# The biaxial strain in the (001) plane at which HgSe (zinc blende) reaches a chosen mean nearest-neighbour distance

For HgSe (zinc blende), the mean nearest-neighbour distance is to be brought to 2.6723 Å, within 0.0007 Å, by choosing the biaxial strain in the (001) plane. Calculations with r2SCAN+SOC in the unnamed plane-wave code at different settings settle the question. Here the available settings are -0.75, 0, +0.75 and +1.5 %, and results exist for no others.

We begin at +1.5 % and obtain 2.6744 Å.

As the value we have is too high, we use the fact that stretching a crystal usually moves its atoms apart to decide where to go next. This points to +0.75 %, for which the calculation gives 2.6710 Å. Since no further setting lies between +0.75 % and +1.5 %, and neither of their results is within the tolerance of the target, no setting satisfies the condition. The closest is +0.75 %, which gives 2.6710 Å. Linear interpolation between the two results suggests that 2.6723 Å would be met at about +1.04 %.